### Finding the biaxial strain in the (0001) plane at which Zr2InC (P6_3/mmc) reaches a target mean nearest-neighbour distance

Which biaxial strain in the (0001) plane gives Zr2InC (P6_3/mmc) a mean nearest-neighbour distance of 2.5127 Å, within 0.0020 Å? Runs with MACE-MPA-0 in MACE are carried out until this is settled. Only the settings -3, -1.5, 0, +1.5 and +3 % can be used in the calculations.

The run at 0 % serves as a starting point and gives 2.5232 Å. It is known that stretching a crystal usually moves its atoms apart. With the present value too high, the search therefore continues with -1.5 %, and the result is 2.5114 Å.

This result lies within the tolerance of the target, and the search ends here. Exactly 2.5127 Å would be expected at about -1.33 %, by interpolation between the runs.